Using the unnamed code with revPBE, we look for the biaxial strain in the (001) plane at which the Fermi velocity of HfN (rock salt) comes to 10.51 ×10⁵ m/s, to within 0.01 ×10⁵ m/s. Sampling is restricted to -2.4, -1.6, -0.8 and 0 %, with nothing in between.

With −1.6 % as the starting point, the value is 10.63 ×10⁵ m/s. One point cannot show which way lowers the value, so a second run is made at 0 %: 10.52 ×10⁵ m/s. This falls within the tolerance, so the search for 10.51 ×10⁵ m/s ends with two runs.